### Finding the biaxial strain in its plane that sets the work function of ZrHfSn2Te8 (single layer)

Worked exercise: using r2SCAN in VASP 6.6.1, determine the biaxial strain in its plane for which the work function of ZrHfSn2Te8 (single layer) equals 5.34 eV to within 0.01 eV. We are restricted to the settings -0.75, 0, +0.75 and +1.5 %, since runs are possible at these and at no others.

The opening run is made at 0 %, and it returns 5.23 eV.

The value is below the target. One run alone does not show the direction to move in, so we try -0.75 % next and obtain 5.17 eV.

The straight line through the last pair of points crosses the target at about +1.37 %, so the next run is at +1.5 %, the nearest setting. It yields 5.34 eV.

This meets the target of 5.34 eV within the tolerance, and the search ends after three runs.